For Ta2Ni (I4/mcm), we vary the share of Ni replaced by Pt until the shear modulus matches 53.6 GPa to within 0.6 GPa, calculated with EAM in LAMMPS. Calculations are available only at 0, 25, 50, 75 and 100 %.

A first calculation at 75 % returns 54.9 GPa. The value is too high. To learn which way to move, a second run at 100 % is made, giving 59.7 GPa. That step was in the wrong direction. A run on the opposite side, at 50 %, yields 52.0 GPa. The target of 53.6 GPa lies between the results for the neighbouring settings 50 % and 75 %, but neither is within the tolerance. The closest is 75 %, with 54.9 GPa. Linear interpolation between the two places the target at about 64 %.